# A crystal with a target elastic constant C33 from a set of crystals that contain barium

One candidate at a time, r2SCAN calculations in VASP 6.6.1 give the elastic constant C33 of 12 crystals that contain barium, until one reaches 207.21 GPa within 9.00 GPa.

The table lists the formation energy of the candidates, taken from earlier calculations.

```
candidate  structure  formation energy (eV/atom)
BaNbPO2       P4/mmm                       -2.09
BaAlSn         P-6m2                       -0.57
BaAlGa         P-6m2                       -0.44
Ba2AgSbO6       I4/m                       -1.96
BaCu2S2       I4/mmm                       -1.12
Ba2TaAlO6     P4/mmm                       -3.29
BaTaPO2       P4/mmm                       -2.16
Ba3N        P6_3/mcm                       -0.48
Ba2TiSnO6       P4mm                       -2.96
BaPbO2        P4/mmm                       -1.93
Ba2ZrPbO6     P4/mmm                       -2.80
BaSrZr2O6     P4/mmm                       -3.62
```

For crystals that contain barium, earlier results show that a higher formation energy mostly goes with a lower elastic constant C33, and the choice of candidates follows this.

The search begins with Ba2AgSbO6, at 123.52 GPa. Too low, so we move to a lower formation energy: Ba2TiSnO6, with -2.96 eV/atom, gives 207.11 GPa. This lies within tolerance, so this crystal is the one sought.